Pressure needed for a chosen density in WMoO6 (P4/mmm)

Goal: find the pressure that gives WMoO6 (P4/mmm) a density of 5.652 g/cm³, to within 0.010 g/cm³. Each run is a PET-OMat-S calculation in UPET. Calculations exist for 0, 2.5, 5 and 10 GPa and for no other settings.

At 0 GPa, the first run gives 5.520 g/cm³. The value so far is too low. Since pressure raises the density, the next setting is 2.5 GPa. It gives 5.586 g/cm³. A linear estimate from the last two runs points to about 5.0 GPa. We run the nearest setting, 5 GPa, and get 5.650 g/cm³. The value is close enough. The search ends after three runs.